Which of these 15 crystals that contain indium has a volume per atom of 30.35 Å³, within 0.60 Å³? I calculated the volume per atom with optB88-vdW in SIESTA 5.4.2, one candidate at a time. The candidates, with their known mean atomic mass:

| candidate | structure | mean atomic mass (u) |
|---|---|---|
| InN | wurtzite | 64.41 |
| GaInSb2 | P-4m2 | 107.02 |
| GaInP2 | P3m1 | 61.62 |
| In2Se3 | R-3m | 93.31 |
| In4Au3Sn | P4mm | 146.11 |
| GaInSe2 | P-6m2 | 85.62 |
| Sc5InSbN5 | P3m1 | 44.28 |
| Ga3InSe2S2 | P3m1 | 68.26 |
| In3Ni3Sn2 | Pmm2 | 94.74 |
| In4SbAs2P | P3m1 | 95.23 |
| GaInTeSe | R3m | 97.78 |
| In4Se3S | P-6m2 | 91.03 |
| Ga3InSbP3 | Pmm2 | 67.33 |
| In5As3P2 | R3m | 86.08 |
| Ga2In2AsP3 | Pm | 67.12 |

In earlier results for crystals that contain indium, the volume per atom is mostly larger when the mean atomic mass is higher. This trend guides the choice. I began with Sc5InSbN5 and got 16.88 Å³. That is too low, so next is a crystal with a higher mean atomic mass: GaInSb2, with 107.02 u. It gives 33.50 Å³. Drawing a straight line through the last two results points to a mean atomic mass near 95.13 u. I ran In4SbAs2P, with 95.23 u, and got 30.84 Å³. That matches the target of 30.35 Å³ within the tolerance, so this crystal is the one, found after three runs.